**The biaxial strain in the (001) plane that gives MnZn3 (P4/mmm) a chosen volume per atom**

The task is to find a biaxial strain in the (001) plane for MnZn3 (P4/mmm). At that biaxial strain in the (001) plane, the volume per atom should be 13.82 Å³, within 0.02 Å³. Calculations with PBE in VASP answer this. The settings at which a calculation may be performed are restricted to -0.8, 0, +0.8 and +1.6 %.

A first calculation at 0 % gives 13.93 Å³. So far the result was too high. It is known that stretching a crystal usually gives it more volume. That pointed to -0.8 % as the next setting. The run gave 13.81 Å³. The value is close enough to the target. No further runs are needed. Between the runs, the value 13.82 Å³ is reached at roughly -0.733 %. This comes from interpolation.